# A target bulk modulus among crystals of space group R32

This part of the data set looks for a crystal among 13 crystals of space group R32 whose bulk modulus is 211.5 GPa, to within 9.0 GPa. Candidates are calculated one after the other with r2SCAN in the unnamed code. The table below shows the volume per atom of every candidate, as known from earlier calculations.

```
candidate,volume per atom (Å³)
GaInSe3,23.679
TaV2N3,9.333
W3P2C,13.144
GaInO3,11.146
YAlO3,11.370
YInO3,13.707
TaMo2N3,10.322
Ti3Al2Mo3,15.691
YTlO3,14.594
W5Mo3,16.045
YGaO3,12.031
Ti3Ta3Al2,16.942
Ta2WN3,10.559
```

Among crystals of space group R32, earlier results indicate that a larger volume per atom mostly goes with a lower bulk modulus, so the search was steered by the volume per atom of each candidate. The search starts with TaMo2N3, whose bulk modulus comes out at 363.1 GPa. That result is too high, so the next candidate is a crystal with a larger volume per atom: W5Mo3, whose volume per atom is 16.045 Å³. It gives 296.9 GPa. A linear estimate from the last two results suggests a volume per atom of about 23.428 Å³. Among the crystals not yet calculated, GaInSe3 is the closest, at 23.679 Å³, and its result is 70.2 GPa. Being below the target, this calls for a smaller volume per atom. The next candidate is therefore Ti3Ta3Al2, whose volume per atom of 16.942 Å³ leads to 147.1 GPa. The search ended after four runs without a match. Taken together, the results so far and the rule that guided the search point to a crystal with a volume per atom between 16.045 Å³ and 16.942 Å³, but none of the untried candidates falls in that range. The closest result was that of Ti3Ta3Al2, at 147.1 GPa.